## Adjustment of share of Co replaced by Pd to reach the required Young's modulus of TiV3Co4Si4 (Pm)

Objective: find the share of Co replaced by Pd at which the Young's modulus of TiV3Co4Si4 (Pm) reaches 149.67 GPa, within 1.00 GPa. Method: SevenNet-l3i5 calculations in SevenNet 0.13.0. The accessible settings are limited to 25, 50, 75 and 100 %.

Run 1 at 100 %: 146.22 GPa. Result of the first run, made at an extreme setting: too low. This leaves settings on one side only. 75 % is run next and gives 153.51 GPa. The results for the adjacent settings 75 % and 100 % enclose 149.67 GPa, yet each lies outside the tolerance. The closest result belongs to 100 % and amounts to 146.22 GPa. Joining the two results by a straight line gives an estimate of about 88 % for the target.